The question here is at which biaxial strain in the plane normal to [001] the volume per atom of GaSb (zinc blende) reaches 27.98 Å³, within 0.04 Å³. We answer it with r2SCAN calculations in the unnamed code. The choice is limited to -2.5, -2, -1 and 0 %. Runs at other settings are not possible.

The first run, at 0 %, gives 28.83 Å³. The result so far is too high, and stretching a crystal usually gives it more volume. On that basis the search continues with -2 %, which returns 28.16 Å³. Drawing a straight line through the last two results, we expect the target at about -2.54 %. The nearest setting we can use is -2.5 %, and it gives 27.98 Å³. This is within the tolerance, so the search ends here.

The table below lists all of the runs described above, in the order in which they were made.

| strain (%) | volume per atom (Å³) |
|---|---|
| 0 | 28.83 |
| -2 | 28.16 |
| -2.5 | 27.98 |